### Biaxial strain in the (010) plane and the in-plane stress of Sc2Al2InN5 (C2/m)

The aim is to find the biaxial strain in the (010) plane for which Sc2Al2InN5 (C2/m) has an in-plane stress of -2.753 GPa, to within 0.500 GPa. Calculations with PBEsol, carried out in VASP, serve this purpose. Results can be obtained at -1, -0.5, +0.5 and +1 %, and at no other settings.

An initial calculation at +1 % yields 4.528 GPa.
It is known that more stretching needs more tensile stress. As the value at this stage is too high, the search proceeds to -0.5 %, which gives -2.499 GPa.
The target is thereby reached within the tolerance, and the search closes after two runs.